Identifying a crystal with a specified electron affinity among films with (001) faces

The aim of this search is to find which of 9 films with (001) faces has an electron affinity of 5.4 eV, within 0.2 eV. The electron affinity is calculated for one candidate at a time with revPBE in GPAW. Before the present calculations, PBE had been used to relax the crystal structures. The candidates and their band gaps, as known from earlier calculations, are summarised below.

```
candidate    crystal structure                     film  band gap (eV)
HfTiO4(001)               P2/c                    7.7 Å          2.199
BaF2(001)                 Pnma                   16.0 Å          5.709
SrMgS2(001)                  –  12 Å, Mg at the surface          1.891
SrS(001)                     –  12 Å, Sr at the surface          2.686
GeSnO4(001)             P2_1/c                   10.3 Å          0.981
SrPbS2(001)                  –  12 Å, Pb at the surface          1.475
MgSiO3(001)               C2/c                    9.9 Å          3.000
BaSrS2(001)                  –  12 Å, Ba at the surface          2.291
CoSbS(001)               P2_13                    8.8 Å          0.177
```

Within films with (001) faces, earlier results suggest that the electron affinity is mostly smaller where the band gap is larger. The candidates are chosen with this in mind.

The search started from MgSiO3(001), for which the calculated electron affinity is 3.0 eV. The result lies below the target. Accordingly, GeSnO4(001) was selected, whose band gap of 0.981 eV is smaller. Its calculation yielded 5.9 eV. A linear estimate from the last two results suggests a band gap of roughly 1.329 eV. The closest remaining candidate is SrPbS2(001), with 1.475 eV, whose calculation yielded 3.1 eV. After three runs, the search is closed without a suitable crystal. The results obtained, read together with the guiding rule, place the required band gap between 0.981 eV and 1.475 eV. No untried candidate lies within these bounds. The nearest value recorded was 5.9 eV, for GeSnO4(001).